At which strain along [0001] under uniaxial stress does the density of Zr4MoC5 (R-3m) reach 7.130 g/cm³, within 0.004 g/cm³? We answer this with PET-OMAD-S calculations in UPET. We can run the calculation at 0, +0.8, +1.6 and +2.4 %, but not at any other setting.

At 0 %, the first result is 7.155 g/cm³.

The value so far is too high. Since stretching a crystal usually lowers its density, the next run moves to +0.8 %. It gives 7.130 g/cm³. With this, the target is met and the search is complete.